Target for this search: a minimum optical phonon frequency of 77.10 cm⁻¹, within 3.00 cm⁻¹, among 14 crystals that contain antimony. Candidates are calculated in turn with PET-OMat-S in UPET 0.3.1.

Each candidate's bulk modulus, taken from earlier calculations, appears in the following table.

| candidate | bulk modulus (GPa) |
|---|---|
| LuSbAs (C2) | 68 |
| InBSbN (P3m1) | 81 |
| InNi2Sb (Pmn2_1) | 89 |
| AlIn7Sb2N6 (Pm) | 41 |
| MgNi2Sb (Heusler) | 112 |
| Mn2BiSbO6 (Cm) | 76 |
| AlGa2In3Sb6 (P3m1) | 40 |
| LiLaCdSb2 (Pmmm) | 40 |
| Ni2Sb2PCl (P2_1) | 80 |
| GdYSb2 (R-3m) | 55 |
| Al2GaIn2Sb5 (C2) | 43 |
| In3SbAsP (Imm2) | 46 |
| La2AgAuSb4 (P-4m2) | 60 |
| GaIn3Sb4 (Cm) | 37 |

Earlier results for crystals that contain antimony show that those with a higher bulk modulus mostly have a higher minimum optical phonon frequency. This guides the choice among the candidates. Starting with LiLaCdSb2, the calculation gives 22.00 cm⁻¹. Too low. Next is InNi2Sb, whose bulk modulus of 89 GPa is higher, with a result of 77.81 cm⁻¹. The search is complete after two runs, since this crystal meets the target.